**The formation energy of crystals of space group I4/mmm that contain selenium and the search for a target value**

Among 10 crystals of space group I4/mmm that contain selenium, one with a formation energy of -0.3546 eV/atom (tolerance 0.0300 eV/atom) is sought. Each candidate is calculated in turn with LDA in GPAW.

Each candidate's volume per atom, taken from earlier calculations, is listed below.

```
candidate	volume per atom (Å³)
BaCu2Se2	20.075
SnPb3Te2Se2	29.360
Bi2SeO2	17.670
SrCu2Se2	18.786
HgSe	22.377
InSe	23.457
Sn3PbTe2Se2	28.348
TlCu2Se2	19.346
GaSe	19.393
AlSe	19.305
```

The choice is guided by earlier results for crystals of space group I4/mmm that contain selenium: a larger volume per atom mostly means a higher formation energy.

First: GaSe, giving -0.4189 eV/atom.

Too low. Next is BaCu2Se2, whose volume per atom is larger (20.075 Å³). Result: -0.8924 eV/atom.

BaCu2Se2 contradicts the rule of thumb, moving away from the target. The volume per atom is not all that counts, and the search goes on. Since the result was too low, we chose Sn3PbTe2Se2, with a larger volume per atom of 28.348 Å³. It gave -0.3435 eV/atom.

The result meets -0.3546 eV/atom within the tolerance, and this crystal is the one looked for.